This section looks for the biaxial strain in its plane that brings the maximum zone-centre phonon frequency without LO shift of InClO (single layer) to 576.4 cm⁻¹ within 5.0 cm⁻¹. Each run is an optB88-vdW calculation in SIESTA. The available settings are -1.2, 0, +1.2 and +2.4 %. Nothing in between can be computed.

Our starting point is 0 %, with a result of 606.6 cm⁻¹. We are above the target and do not yet know which way to go, so we also run at +2.4 %. That gives 555.8 cm⁻¹. The linear estimate from the last two runs is about +1.4 %. At +1.2 %, the nearest available setting, we get 578.6 cm⁻¹. This is within the tolerance of the target, so the search stops here.